Suppose an effective electron mass of 0.569 mₑ is required, within 0.020 mₑ. Which of 14 crystals of space group R32 provides it? We calculate candidates one at a time, using Quantum ESPRESSO 7.5 with PBE. Here are the candidates together with their minimum direct gap, taken from earlier calculations.

```
candidate,minimum direct gap (eV)
LaYGa2O6,3.57
Ca2SiCO6,4.01
MgAl2SnO6,1.55
RbHg2BO3F2,1.67
LaScAl2O6,3.84
BaSc2B2O7,4.27
ScGaO3,3.77
Sc5InN6,1.98
KBe2BCl2O3,5.72
AlBiO3,1.32
LaGa2BO6,1.48
AlInS3,1.47
KBe2BH2O3,5.06
LaLu2YO6,4.02
```

Earlier results for crystals of space group R32 show that those with a larger minimum direct gap mostly have a larger effective electron mass. This guides the choice of the next candidate.

A first calculation on KBe2BH2O3 returns 0.756 mₑ. To bring the value down, BaSc2B2O7 is calculated (minimum direct gap 4.27 eV, smaller): 0.636 mₑ. Next, a linear estimate gives a minimum direct gap of about 3.83 eV, and LaScAl2O6, with 3.84 eV, is the closest candidate left. It gives 2.174 mₑ. Contrary to expectation, LaScAl2O6 takes us further from the target, a sign that minimum direct gap is not all that counts. We continue searching. To bring the result down, the search picks a crystal with a smaller minimum direct gap: AlBiO3 (1.32 eV). It gives 0.579 mₑ. Here we have found the crystal in question, and no further run is needed.